### Setting pressure to reach a chosen band gap in MgZnO2 (R3m)

This brief records a search for the pressure that brings the band gap of MgZnO2 (R3m) to 3.49 eV, to within 0.01 eV, using HSE06@PBE as implemented in GPAW. All calculations start from geometries previously relaxed with PBEsol. Calculations are available only at the following settings: 0, 2, 4 and 8 GPa.

A first calculation is made at 4 GPa, with the result 3.56 eV. The first value lies above the target. To determine which way to proceed, a second calculation is made at 0 GPa, giving 3.46 eV.

The straight line through the previous two results meets the target at about 1.2 GPa. Taking the nearest available setting, 2 GPa, the value obtained is 3.51 eV. Although the target of 3.49 eV lies between the results for the neighbouring settings 0 GPa and 2 GPa, neither is within the tolerance. The closest result belongs to 2 GPa, namely 3.51 eV. By linear interpolation, the target would be reached at approximately 1.2 GPa.